### Longitudinal speed of sound of ZnS (zinc blende) as a function of pressure

Here the longitudinal speed of sound of ZnS (zinc blende) should come out at 6.02 km/s, within 0.03 km/s. The unknown is the pressure. We search for it with PBEsol runs in Quantum ESPRESSO 7.5. We can only run the calculations at 0, 3, 6, 9 and 12 GPa.

Run one, at 0 GPa, returns 5.46 km/s. Starting at an extreme setting gave a value that was too low. Only one direction is now open. The next run uses 6 GPa and returns 5.77 km/s. Fit a straight line to the last two points. It meets the target at about 10.8 GPa. So the next run is at 12 GPa, the nearest setting, and gives 6.01 km/s. This meets the target of 6.02 km/s. We stop here.

The table below lists every run described above, in the order in which they were made.

```
pressure (GPa)	longitudinal speed of sound (km/s)
0	5.46
6	5.77
12	6.01
```